**Search for a target minimum direct gap among crystals that contain silicon**

Calculations with HSE06 in VASP determine the minimum direct gap of 8 crystals that contain silicon, one at a time, until one comes to 2.85 eV, within 0.20 eV. Geometries were taken from a prior relaxation with PBE.

The table lists the known mean atomic mass of every candidate.

| candidate | structure | mean atomic mass (u) |
|---|---|---|
| HfSiN2O | Cm | 50 |
| Si3SnO8 | P3 | 28 |
| SiGe2 | P-3m1 | 58 |
| Si5Ge | Imm2 | 36 |
| HfSiTe4 | Cmc2_1 | 119 |
| Si7Sn | P-43m | 39 |
| SiSnC2 | P-4m2 | 43 |
| SiGeO4 | Cc | 27 |

The choice among crystals that contain silicon is guided by earlier results. Within crystals that contain silicon, a higher mean atomic mass mostly comes with a smaller minimum direct gap. For Si3SnO8, the first candidate, the minimum direct gap comes out as 5.19 eV. Since the value is above the target, SiGe2 is chosen for its higher mean atomic mass of 58 u. Its result is 0.93 eV. A straight line through the last two results puts the target at a mean atomic mass of about 44 u. SiSnC2 comes nearest among those left, at 43 u, and gives 2.77 eV. This is the crystal that was looked for, and the search ends.